Using r2SCAN in VASP, we look for the pressure that brings the mean nearest-neighbour distance of Ga2BP3 (Imm2) to 2.0209 Å, within 0.0050 Å. We treat the settings as a discrete list: 0, 5, 10 and 20 GPa. A run at any value outside this list is not possible.

At 0 GPa, our first run yields 2.1117 Å. The value so far is too high. Since pressure usually brings the atoms closer together, we move to 10 GPa, which gives 2.0600 Å. A linear estimate from the last two runs points to about 17.6 GPa. We run at 20 GPa, the closest setting we have, and get 2.0204 Å. This is within the tolerance, so the search stops here.